Task: among 9 films with (110) faces, find one with a surface energy of 1.54 J/m² ± 0.04 J/m². Each candidate is calculated separately with PET-OMat-S+D3(BJ) in UPET 0.3.1. Earlier calculations give the following mean nearest-neighbour distances for the candidates.

| candidate | crystal structure | film | mean nearest-neighbour distance (Å) |
|---|---|---|---|
| RhSb3(110) | Im-3 | 16.3 Å | 2.589 |
| CdSe(110) | zinc blende | 6.6 Å | 2.619 |
| MgSiN2(110) | I-42d | 9.8 Å | 1.800 |
| InAgS2(110) | I-42d | 4.1 Å | 2.438 |
| ZrO2(110) | I4_1/amd | 5.7 Å | 1.972 |
| In2Ge2O7(110) | C2/m | 16.0 Å | 1.837 |
| TiO2(110) | I4_1/amd | 5.4 Å | 1.824 |
| HfSiO4(110) | I4_1/amd | 9.4 Å | 1.721 |
| HgS(110) | zinc blende | 10.4 Å | 2.526 |

In earlier results for films with (110) faces, mean nearest-neighbour distances and surface energies mostly move in opposite directions: a larger mean nearest-neighbour distance, a lower surface energy. The selection follows this trend.

Starting with RhSb3(110), the surface energy comes out at 1.29 J/m². The value falls short of the target, so the next candidate has a smaller mean nearest-neighbour distance. InAgS2(110), at 2.438 Å, gives 0.49 J/m². InAgS2(110) gives a result further from the target than its mean nearest-neighbour distance would suggest. The mean nearest-neighbour distance is not all that counts, and the search goes on. Since that is too low, In2Ge2O7(110), with a smaller mean nearest-neighbour distance of 1.837 Å, is next. Result: 1.02 J/m². The result is below the target. We move to a smaller mean nearest-neighbour distance and take HfSiO4(110) (1.721 Å), which gives 1.57 J/m². This crystal matches the target value 1.54 J/m², so the search stops after four runs.